# Matching a wanted density within crystals that contain antimony: a computational search

Which of 10 crystals that contain antimony has a density of 3.74 g/cm³, within 0.30 g/cm³? We calculate the density one candidate at a time with PET-OMat-S in UPET.

The candidates and their known mean atomic mass are as follows.

```
candidate       structure  mean atomic mass (u)
Au3PdSb              P2/m                163.82
Ga2SbAs             P-4m2                 84.03
Mg2SbBr              R-3m                 62.57
MnPtSb       half-Heusler                123.93
Li2AgSb             F-43m                 60.88
Zr3TiCo4Sb4         P-43m                 87.03
Na2ScBiSb          P4/nmm                 84.34
Zr4Co4BiSb3         P-43m                 97.91
Al5Sb2As2P             Cm                 55.92
Mn2Sb              P4/nmm                 77.21
```

We are guided by a trend from earlier results for crystals that contain antimony: a higher mean atomic mass mostly comes with a higher density. The first candidate is Ga2SbAs, with a density of 5.19 g/cm³. To bring the value down, the search moves to a lower mean atomic mass and takes Li2AgSb (60.88 u), which gives 5.48 g/cm³. Against expectation, Li2AgSb moved the result away from the target. The mean atomic mass is clearly only part of the picture, and we continue. To bring the value down, the search moves to a lower mean atomic mass and takes Al5Sb2As2P (55.92 u), which gives 3.66 g/cm³. This is the crystal we were after, which completes the search.